**Finding a target minimum optical phonon frequency among crystals that contain gallium**

This search goes through 11 crystals that contain gallium, calculating the minimum optical phonon frequency of each in turn with PBEsol in the unnamed plane-wave code, until one reaches 67.8 cm⁻¹ within 4.0 cm⁻¹.

Known values of the volume per atom, from earlier calculations, for each candidate:

| candidate | volume per atom (Å³) |
|---|---|
| AlGa7Bi8 (P-4m2) | 31.8 |
| GaIn2N3 (I-4m2) | 14.0 |
| Sc4GaPt3 (R-3m) | 17.6 |
| Ti2GaC (R-3m) | 13.3 |
| Al3Ga2Sb5 (C2) | 28.9 |
| GaRe3 (Pm-3n) | 14.5 |
| Ga2InN3 (Imm2) | 12.6 |
| Ga2In4Sb3As3 (P3m1) | 29.5 |
| GaIn4Sb3As2 (Cm) | 30.7 |
| YMnGa (P4/nmm) | 18.9 |
| BaMgGa (P4/nmm) | 29.4 |

The choice is guided by earlier results for crystals that contain gallium: where the volume per atom is larger, the minimum optical phonon frequency is mostly lower.

First up: Ga2In4Sb3As3, with a minimum optical phonon frequency of 24.4 cm⁻¹.

Below target, so the search moves to a smaller volume per atom: YMnGa at 18.9 Å³ gives 105.7 cm⁻¹.

Since the result exceeds the target, Al3Ga2Sb5 follows, with a larger volume per atom of 28.9 Å³, and yields 67.7 cm⁻¹.

That matches the target of 67.8 cm⁻¹, so this is the crystal the search was looking for. Total: three runs.